To find which of 12 crystals of four elements has a band gap of 0.47 eV within 0.08 eV, I calculated the candidates one by one using GPAW at the HSE06@PBE level. The geometry of each crystal comes from a prior relaxation with r2SCAN+rVV10.

Below, each candidate is listed with its mean atomic mass, which is already known.

| candidate | mean atomic mass (u) |
|---|---|
| Ge2Sb4Te5Se3 (Cm) | 107.66 |
| SnPHO3 (Cc) | 33.11 |
| TaSn2SbO6 (Pmm2) | 63.61 |
| Ge2BiSb3Te8 (Pm) | 124.31 |
| MgSnTeS (R3m) | 75.67 |
| ZnGeSn2O4 (Pm) | 54.93 |
| WMoTe3Se (P2_1/m) | 123.59 |
| ZnCdSn2O4 (P4mm) | 59.90 |
| WMo3Te5Se3 (Pm) | 112.22 |
| MgZrGe2O5 (P3m1) | 37.86 |
| MgZnSn2O4 (P4mm) | 48.89 |
| Ge4TeSeS2 (Pm) | 70.15 |

Earlier results for crystals of four elements show that those with a higher mean atomic mass mostly have a smaller band gap, and I used this to guide the choice. A first calculation for Ge4TeSeS2 gave 0.94 eV. This is too high, so I turned to a crystal with a higher mean atomic mass: MgSnTeS, whose mean atomic mass is 75.67 u. It gave 0.47 eV. Its value matches the target of 0.47 eV within the tolerance, so this is the crystal I was looking for.